Finding a crystal of the desired formation energy among crystals of space group Cm

The search covered 15 crystals of space group Cm, and the aim was a formation energy of −0.15 eV/atom, within 0.03 eV/atom. The formation energy was obtained for each candidate in turn with PBEsol in Quantum ESPRESSO. The mean atomic mass of each candidate was already known and is listed in the following table.

| candidate | mean atomic mass (u) |
|---|---|
| SrCaH4C2Cl2O6 | 20.2 |
| Al2GaInAs2P2 | 56.3 |
| Ni2Pt2SiGe | 101.4 |
| Nb3CrC2N2 | 47.8 |
| Al2GaIn2Sb5 | 96.2 |
| Ga5InSb3P3 | 76.8 |
| B6AsN5 | 17.5 |
| AlGa5Sb4As2 | 84.4 |
| TaNbAs2P2 | 80.9 |
| ScGaB2N4 | 24.0 |
| Ga5InAs2N4 | 55.8 |
| WMoSi3Ge | 72.8 |
| Al5InAs5P | 54.6 |
| In4As2PN | 81.8 |
| Zn5SeS4 | 53.4 |

For crystals of space group Cm, earlier work had found that the formation energy tended to be higher when the mean atomic mass was higher. This served as a guide in choosing candidates.

1. Starting with In4As2PN, the calculation gave −0.02 eV/atom.
2. The value lay above the target. The next candidate therefore had a lower mean atomic mass: Ga5InSb3P3, with 76.8 u, which gave −0.17 eV/atom.

It was thus the crystal that had been looked for, with a result matching the target of −0.15 eV/atom.